The task is to find the biaxial strain in the (001) plane that brings the volume per atom of ZrHfSiGe (Pm) to 17.84 Å³. A deviation of up to 0.04 Å³ is accepted. We use PBEsol in Quantum ESPRESSO. The available settings are -2, -1, 0, +1 and +2 %. No others can be used.

We start at 0 %. The result is 17.46 Å³. The value so far is too low. It is known that stretching a crystal usually gives it more volume. The next run therefore used +2 % and gave 17.85 Å³. This is close enough to the target of 17.84 Å³. The search stops here.